### Screening crystals that contain calcium by elastic constant C11

Among 12 crystals that contain calcium, I search for an elastic constant C11 of 145.84 GPa within 5.00 GPa, using PBE in SIESTA for one candidate after another.

For each candidate, the formation energy is available from earlier calculations:

| candidate | formation energy (eV/atom) |
|---|---|
| CaMn2AsP (P3m1) | −0.670 |
| CaAuAs (P6_3/mmc) | −0.870 |
| CaZnO2 (P-6m2) | −2.125 |
| CaHgGeSe3 (P-6) | −0.571 |
| CaLiAlAg (F-43m) | −0.196 |
| CaSc2CO2 (I4/mmm) | −2.086 |
| CaCdGeSe3 (P-6) | −0.712 |
| Ca4Li2CdHg (R-3m) | −0.266 |
| Ca4Li2CdAg (R-3m) | −0.188 |
| CaMgH4 (P4/mmm) | −0.372 |
| Ca2LiGe (F-43m) | −0.216 |
| Ca2AsH (P4/mmm) | −0.984 |

I chose candidates with this in mind: among crystals that contain calcium, earlier results show that the elastic constant C11 is mostly lower where the formation energy is higher. My first calculation is for CaSc2CO2 and gives 156.72 GPa. That is too high, so I take a crystal with a higher formation energy next: CaAuAs, with −0.870 eV/atom. It gives 144.84 GPa. With this result, the search is complete. This is the crystal I was after.